Matching a target elastic constant C44 within a set of crystals that contain chromium

For 11 crystals that contain chromium, the elastic constant C44 is computed candidate by candidate with SevenNet-l3i5 in SevenNet until one reaches 183.09 GPa within 7.00 GPa.

Previously calculated volumes per atom for all candidates are as follows.

| candidate | structure | volume per atom (Å³) |
|---|---|---|
| MnCrS2 | P4/mmm | 16.155 |
| HfCr2CN2 | I4/mmm | 10.257 |
| MnCr4FeB4 | P4/m | 8.930 |
| Cr3NiPb4 | P-3m1 | 23.052 |
| Cr3B2 | P4/mbm | 9.046 |
| Cr2FeRuN | P4/mmm | 10.946 |
| Cr2GeO4 | spinel | 12.071 |
| HfCrN2 | P4/mmm | 10.585 |
| Cr6As5P | R32 | 15.695 |
| HfCrSb2 | P-3m1 | 22.257 |
| CrMoC | P3m1 | 11.424 |

For crystals that contain chromium, a lower elastic constant C44 is mostly found together with a larger volume per atom, according to earlier results. Candidates are chosen accordingly. Starting with MnCrS2, the elastic constant C44 is 26.08 GPa. The value falls short of the target. MnCr4FeB4, whose volume per atom is smaller at 8.930 Å³, is calculated next. It gives 207.25 GPa. The last two points, taken as linear, give a volume per atom of about 9.893 Å³ for the target. The nearest remaining candidate, HfCr2CN2 with 10.257 Å³, gives 107.49 GPa. Linear estimate: volume per atom of about 9.251 Å³. Among the remaining candidates, Cr3B2 (9.046 Å³) is nearest and yields 187.52 GPa. This crystal meets the criterion. The search ends after four runs.